### Which of the crystals of three elements has the wanted Debye temperature

We seek, among 14 crystals of three elements, a crystal whose Debye temperature is 170 K, to within 20 K. Candidates are calculated one after another with PBEsol in VASP.

The mean atomic mass of every candidate is already known. The table lists it.

| candidate | structure | mean atomic mass (u) |
|---|---|---|
| Mg8GeSn3 | Pm-3m | 51.9 |
| Y3TiN4 | Cmmm | 46.3 |
| ZrTaSi2 | R-3m | 82.1 |
| Ta2VB6 | R-3m | 53.1 |
| NaLi2P | Heusler | 17.0 |
| Zn3CdSe8 | R-3 | 78.4 |
| SiSn2C3 | Cmc2_1 | 50.3 |
| Cs3RbI4 | Im-3m | 124.0 |
| LuCdSn | half-Heusler | 135.4 |
| AlCuGe | half-Heusler | 54.4 |
| FeSeS | P2/m | 55.6 |
| RuAsS | P2_1/c | 69.4 |
| Ga2InSb3 | P3m1 | 103.3 |
| BaSrF4 | P4/mmm | 50.2 |

Among crystals of three elements, a higher mean atomic mass has in earlier results mostly gone together with a lower Debye temperature. The search draws on this tendency.

The search starts with BaSrF4. The result is 319 K. The next candidate, Zn3CdSe8, has a higher mean atomic mass of 78.4 u, since the last result was too high. It gives 252 K. The last two results define a straight line. It reaches the target at a mean atomic mass of roughly 112.9 u, so Ga2InSb3, at 103.3 u, is next. Its value is 219 K. Since the value is too high, the next candidate should have a higher mean atomic mass. For Cs3RbI4 (124.0 u), the result is 122 K. The search ends without a match. On the results so far and the rule that guided the search, the wanted crystal should have a mean atomic mass between 103.3 u and 124.0 u. None of the untried candidates lies in that range. The closest result was that of Cs3RbI4, at 122 K.